The goal is to find, among 14 crystals of four elements, one with a mean nearest-neighbour distance of 3.027 Å ± 0.040 Å. Each candidate is calculated with LDA in CP2K 2026.2.

The table below lists the known mean atomic mass for every candidate.

```
candidate    structure  mean atomic mass (u)
ScAlInN3          P2_1                    38
InBAsP             R3m                    58
GeSn2Te2Se        P3m1                   107
Sc2Al2GaN5         R3m                    28
TiZnPbS4           R3m                    64
InBiSb2Te6         R3m                   133
Ga2Ag2Se3S          C2                    78
Al2GaB3N6         P31m                    20
InBSbP            Pmm2                    70
Zn2CdTe2Se          Cm                    96
Sc2AlGaS6           R3                    38
Sb2AsPF           C2/m                    74
GeSnTeS            R3m                    88
Ti2Si3Sn2C3        R3m                    45
```

The choice of candidate follows a trend seen in earlier results for crystals of four elements: a higher mean atomic mass mostly comes with a larger mean nearest-neighbour distance.

1. For Zn2CdTe2Se, the first candidate, the calculated mean nearest-neighbour distance is 2.525 Å.
2. The value falls short. InBiSb2Te6, with a higher mean atomic mass of 133 u, is tried next and gives 3.008 Å.

It is the crystal that was looked for, found after two runs.